**Picking a crystal with a given minimum direct gap from crystals of space group Cm**

Using mBJ in VASP, we calculate the minimum direct gap of 12 crystals of space group Cm one by one until one comes within 0.10 eV of 1.95 eV. We relaxed the structures with PBEsol first and then ran the calculations on them.

We already have the mean atomic mass for each candidate, so we list it here:

| candidate | mean atomic mass (u) |
|---|---|
| TiSiGeN4 | 29 |
| Al3In3Sb3As2P | 81 |
| AlGa4InAs6 | 73 |
| ZrSiGeN4 | 35 |
| Hg2SeS | 128 |
| Mg3Zn2CdO6 | 34 |
| Zn2CdO3 | 49 |
| Al7GaN8 | 23 |
| Zn3HgTe4 | 113 |
| YSc5GaN7 | 34 |
| HfSiGeN4 | 48 |
| ScIn5N6 | 59 |

Among crystals of space group Cm, a higher mean atomic mass has mostly gone together with a smaller minimum direct gap in earlier results, which helps guide the choice here.

1. We start with ZrSiGeN4, which gives 1.21 eV.
2. Too low, so the next candidate should have a lower mean atomic mass. We take Al7GaN8 (23 u) and get 4.96 eV.
3. To bring the value down, we choose a crystal with a higher mean atomic mass, namely YSc5GaN7 (34 u). The result is 1.90 eV.

The result falls inside the tolerance, so this crystal is the one we were after.